8 crystals that contain antimony. Looking for a bulk modulus of 89.1 GPa (within 3.0 GPa). One calculation per candidate, PBEsol+D3(BJ) in SIESTA.

Each candidate already has a calculated formation energy. The values are below.

```
candidate     structure  formation energy (eV/atom)
GaSb        zinc blende                       -0.07
SrBiSbO6           P312                       -1.65
Al2SbAs             R3m                       -0.18
BaSrAgSbO6          I-4                       -1.95
AlSb        zinc blende                       -0.04
InSb        zinc blende                        0.00
Ba2AgSbO6          I4/m                       -1.95
GaInSb2            P3m1                       -0.01
```

Among crystals that contain antimony, earlier results link a higher formation energy to a lower bulk modulus in most cases. The choice follows this.

Began with AlSb, which gives 58.0 GPa. Under target, so lower formation energy next. Candidate SrBiSbO6, formation energy -1.65 eV/atom. Result: 88.3 GPa. This crystal is the one we wanted. Search done after two runs.